Searching crystals of space group I-42d that contain selenium for a target band gap

Among 12 crystals of space group I-42d that contain selenium, we seek one whose band gap is 2.58 eV, within 0.09 eV. Calculations with TASK in GPAW 26.7.0 check the candidates one at a time. These calculations start from structures that were already relaxed with r2SCAN. The table below gives the mean atomic mass of each candidate, which is known in advance.

```
candidate  mean atomic mass (u)
ZrSe2                      83.1
LiGaSe2                    58.7
InAgSe2                    95.2
InCuSe2                    84.1
SnSe2                      92.2
HfSe2                     112.1
TlAgSe2                   117.5
ScAgSe2                    77.7
AlCuSe2                    62.1
AlAuSe2                    95.5
AgBSe2                     69.2
GeSe2                      76.9
```

For crystals of space group I-42d that contain selenium, earlier results point one way. When the mean atomic mass is higher, the band gap is mostly smaller. That helps decide which candidate to try.

For SnSe2, the first candidate, the band gap is 2.40 eV. That is too low. So the next crystal should have a lower mean atomic mass. We pick InCuSe2, with 84.1 u. It gives 0.45 eV. This goes the wrong way. InCuSe2 did not follow the trend, which shows that the mean atomic mass alone does not decide. We continue. To bring the value up, we need a lower mean atomic mass. LiGaSe2 has 58.7 u and gives 3.64 eV. A linear estimate puts the ideal mean atomic mass at about 67.1 u. Among those left, AgBSe2 is nearest with 69.2 u. It gives 2.77 eV. Draw a straight line through the last two points. It reaches the target at a mean atomic mass of roughly 71.5 u. GeSe2, at 76.9 u, is the closest match left. It gives 2.52 eV. The result is within the tolerance of the target value. This crystal is the answer.